The aim is to find the biaxial strain in the (001) plane that brings the volume per atom of Mo2N (I4_1/amd) to 11.605 Å³, within 0.009 Å³. This is done by a sequence of calculations with PBEsol in VASP. The settings open to calculation are restricted to -1.5, -1, -0.5 and 0 %.

The search is begun at 0 %, where 11.787 Å³ is obtained. The value obtained so far is too high. Since stretching a crystal usually gives it more volume, the next run is made at -0.5 %, which gives 11.730 Å³. A straight line drawn through the last two points meets the target at about -1.60 %. The next run is carried out at the nearest available setting, -1.5 %, with the result 11.610 Å³. With this result the target of 11.605 Å³ is reached within the tolerance, and the search is ended.